# A search over biaxial strain in the (110) plane for a target maximum zone-centre phonon frequency without LO shift in Mg2NF (I4_1/amd)

This protocol describes a search for the biaxial strain in the (110) plane at which the maximum zone-centre phonon frequency without LO shift of Mg2NF (I4_1/amd) equals 576.8 cm⁻¹ within 3.0 cm⁻¹. All runs use PBEsol in VASP 6.6.1. No settings other than -2, -1, 0, +1 and +2 % can be used for a run.

We start at +2 % and obtain 540.8 cm⁻¹. The first run used a setting at one end of the available range, and its result came out too low. Only settings on one side are left to try, so the next run uses +1 %. It gives 553.7 cm⁻¹. The last two runs, joined by a straight line, point to roughly −0.8 %. At −1 %, the nearest setting available, the result is 578.7 cm⁻¹. Since this value is within the tolerance, we stop here, after three runs.